At which biaxial strain in the (010) plane does the density of Hf2Ti3N5 (Immm) attain 8.840 g/cm³, within a tolerance of 0.030 g/cm³? This question is addressed by PBEsol calculations in VASP. Calculations could be carried out only at -1.5, 0, +1.5 and +3 %.

A first calculation is made at 0 %, giving 9.290 g/cm³. The current value is too high. As stretching a crystal usually lowers its density, the appropriate next setting is +3 %, for which the calculation returned 8.846 g/cm³. The result agrees with the target of 8.840 g/cm³ within the tolerance, which concludes the search.